For PdPtIr2Si4 (Pm), we look for the biaxial strain in the (001) plane that gives a volume per atom of 14.338 Å³, accepting a deviation of 0.030 Å³. The runs are done with UPET at the PET-MAD-S 1.6 level. Keep in mind that calculations are possible at -3.6, -2.4, -1.2 and 0 % and at no other settings.

We begin with 0 %, which yields 14.530 Å³. Known from physics: stretching a crystal usually gives it more volume. With the current value too high, the search moves to -1.2 % and obtains 14.322 Å³.

The target is reached within the tolerance after two runs, and the search is complete. For reference, interpolation between the runs gives about -1.11 % for exactly 14.338 Å³.